Finding the biaxial strain in the (0001) plane that gives Ta2Nb3N5 (P-6m2) a chosen in-plane stress

For Ta2Nb3N5 (P-6m2), we look for the biaxial strain in the (0001) plane that gives an in-plane stress of -10.652 GPa, to within 2.000 GPa. Each run is a SevenNet-l3i5 calculation in SevenNet. We can carry out runs at -2.4, -1.2, +1.2 and +2.4 % and at no other settings.

Our first calculation is made at +1.2 %. It gives 8.427 GPa.

So far the value is too high. Physics gives a clear hint here: more stretching needs more tensile stress. Following that hint, we move to -1.2 % and obtain -9.572 GPa. This is within the tolerance, and the search ends here after two runs.